The question is at which biaxial strain in the (0001) plane the volume per atom of Ca7La (P-6m2) reaches 41.82 Å³, within 0.10 Å³. We answer it with r2SCAN calculations in VASP. For this question, the choice is limited to -3, -2, -1 and 0 %, since those are the only settings at which runs are possible.

Run 1 is at 0 % and yields 42.61 Å³. The current value is too high, and stretching a crystal usually gives it more volume. This points to -1 % as the next setting. The run gives 41.88 Å³. This falls inside the tolerance, so no further runs are needed. In total the search took two runs.